Target: a density of 6.09 g/cm³ for Li2TaNbO6 (R3), within 0.01 g/cm³. Setting varied: strain along [11-20] under uniaxial stress. Method: PBEsol in VASP. For this question, the choice is limited to -0.8, 0, +0.8 and +1.6 %, since those are the only settings at which runs are possible.

Starting at 0 %, we obtain 6.06 g/cm³. At this point the result is too low. It is known that stretching a crystal usually lowers its density. Following that, the next run uses -0.8 %, and the value there is 6.09 g/cm³. This is acceptably close to the target of 6.09 g/cm³, so the search is complete.